For TiW2MoSe8 (Pmm2), we vary the pressure until the density matches 7.606 g/cm³ to within 0.010 g/cm³, calculated with r2SCAN+D3(BJ) in VASP. The accessible settings are restricted to 0, 0.5, 1 and 1.5 GPa.

The search begins at 0.5 GPa, with a result of 7.695 g/cm³. 0 GPa is chosen next because the value is too high and pressure raises the density. This run gives 7.607 g/cm³. No further adjustment is required, as this result meets the tolerance.